**A crystal of required band gap, sought among crystals of space group I4mm**

The 12 crystals of space group I4mm considered here are calculated one at a time with HSE06@PBE in GPAW 26.7.0, until one gives a band gap of 2.9 eV within 0.1 eV. The crystal structures had previously been relaxed with PBEsol.

The mean atomic mass of each candidate is already known and is listed below.

```
candidate    mean atomic mass (u)
ZrHfPb2O6                   78.01
SrLaAlO4                    45.36
WGeO5                       48.07
BaBiBrO2                    91.64
SrLaGaO4                    51.46
WSiO5                       41.70
Cs2AgBiI5Br                129.71
BaLaAlO4                    52.46
Cs2SnBr5Cl                  91.06
Ba4I3ClF4                   86.79
LaLuMgSe4                   93.44
CaLaAlO4                    38.57
```

Within crystals of space group I4mm, earlier work shows that a smaller band gap is mostly found together with a higher mean atomic mass, and candidates are chosen accordingly.

Starting with WSiO5, one obtains 3.6 eV.

The value lies above the target, so SrLaGaO4, whose mean atomic mass of 51.46 u is higher, is calculated next, giving 5.2 eV.

With SrLaGaO4, the search moves away from the target despite the rule of thumb, indicating that more than the mean atomic mass matters. With the result above the target, BaBiBrO2 follows, having a mean atomic mass of 91.64 u, which is higher. Its result is 2.9 eV.

With the target of 2.9 eV met within the tolerance, the search ends here, after three runs, with this crystal.